The aim is the biaxial strain in the (0001) plane at which GaBBi2 (P3m1) has a Fermi velocity of 3.92 ×10⁵ m/s, to within 0.04 ×10⁵ m/s. Calculations use PBE in VASP. Runs are restricted to -0.8, 0, +0.8 and +1.6 %, and the search is confined to these settings.

The search begins at 0 %, with a result of 4.17 ×10⁵ m/s.

That is too high, and one run does not show which way to go, so a second run follows at +1.6 %. It gives 3.68 ×10⁵ m/s.

A straight line through the last two runs reaches the target at about +0.82 %. The nearest available setting, +0.8 %, gives 3.92 ×10⁵ m/s.

That result is within the tolerance, and the search stops after three runs.